## A crystal of specified band gap from crystals that contain lithium

PBEsol calculations in VASP 6.6.1, one candidate at a time, seek a band gap of 0.761 eV (within 0.100 eV) among 11 crystals that contain lithium. Values of mean nearest-neighbour distance for the candidates, taken from earlier calculations:

| candidate | structure | mean nearest-neighbour distance (Å) |
|---|---|---|
| Li2CO3 | C2/m | 1.545 |
| Li2GaPd | F-43m | 2.603 |
| LiCrSeS | Cm | 2.458 |
| Li2ZnSnS4 | I-42m | 2.359 |
| LiAu | NiAs type | 2.641 |
| SrLi2GeS4 | I-42m | 2.381 |
| LiMoS2 | R-3m | 2.467 |
| Li2CoNiO4 | Imma | 1.939 |
| LiMg3Au2 | P-3m1 | 2.776 |
| NaLiH2S2 | Pm | 1.779 |
| Li4SnO4 | Cmcm | 1.946 |

Among crystals that contain lithium, those with a larger mean nearest-neighbour distance have mostly had a smaller band gap in earlier results, and the choice of candidates follows this. For LiMoS2, the first candidate, the band gap is 0.000 eV. To bring the value up, Li2ZnSnS4 with a smaller mean nearest-neighbour distance (2.359 Å) is calculated next: 1.766 eV. A straight line through the last two results puts the target at a mean nearest-neighbour distance of about 2.420 Å. Of those left, LiCrSeS comes nearest (2.458 Å) and gives 0.776 eV. With the result inside the tolerance of the target, this crystal is the one sought. The search took three runs.